### Finding the biaxial strain in its plane that gives Sb2Te2Se (single layer) a chosen band gap

For Sb2Te2Se (single layer), a band gap of 0.587 eV is targeted, with a tolerance of 0.020 eV. The biaxial strain in its plane is varied, and each setting is calculated with PBE+D3(BJ) in Quantum ESPRESSO. Structural relaxation preceded these calculations and was done with PBEsol. The calculations are available only at the following settings: -3, -1.5, 0, +1.5 and +3 %.

The initial setting is 0 %. It gives 0.849 eV.

This value is too high. A single run does not show which way to go, so a second run is made at −1.5 %. It gives 0.870 eV.

This step went in the wrong direction. A run at +1.5 %, on the other side, yields 0.717 eV.

The last two runs suggest, by a linear estimate, a setting of about +4.0 %. The closest available one is +3 %. It gives 0.582 eV.

With this result, the target of 0.587 eV is met within the tolerance. The search is complete.